For GdTaO4 (P2/c), we search for the biaxial strain in the (001) plane that gives a volume per atom of 13.144 Å³ within 0.030 Å³. The runs use PET-OMat-S in UPET. Calculations are available only at 0, +1, +2 and +3 %.

A first run at 0 % yields 12.973 Å³. So far the value is too low. The next setting is +2 %, chosen because stretching a crystal usually gives it more volume. It gives 13.305 Å³. Drawing a straight line through the last two results points to about +1.0 %. At the nearest setting, +1 %, the result is 13.132 Å³. The target is reached within the tolerance. In total, three runs were made.